We screen 10 crystals that contain strontium for a minimum direct gap of 5.41 eV, within 0.30 eV, calculating one candidate after another with HSE06@PBE in GPAW 26.7.0. The crystal structures were relaxed beforehand with PBEsol.

Each candidate's mean atomic mass is already available, as listed below.

| candidate | mean atomic mass (u) |
|---|---|
| Sr2TaBiO6 (C2/m) | 66.12 |
| BaSrGa4Te8 (C2) | 108.90 |
| BaSrI2F2 (P2_1/m) | 86.12 |
| Sr3BiN (Pm-3m) | 97.17 |
| Sr2ZrHfO6 (Fm-3m) | 54.09 |
| SrZr2PbO6 (Amm2) | 57.33 |
| SrCaF4 (R-3m) | 33.95 |
| Sr2ClF3 (R3m) | 44.61 |
| CsSr2AsCl2 (P-6m2) | 75.66 |
| SrF2 (Pnma) | 41.87 |

For crystals that contain strontium, earlier results show that a higher mean atomic mass mostly goes with a smaller minimum direct gap, and the choice of candidates follows this. First, SrF2 is calculated: 9.50 eV. The result is too high. Next is CsSr2AsCl2, whose mean atomic mass is higher (75.66 u), giving 1.17 eV. A straight line through the last two points meets the target at a mean atomic mass of about 58.46 u, so SrZr2PbO6 (57.33 u) is next. It gives 5.08 eV. By a straight line through the two latest results, the target lies near a mean atomic mass of 55.78 u. Sr2ZrHfO6, at 54.09 u, is nearest and gives 5.39 eV. This crystal satisfies the target within tolerance and is the one sought.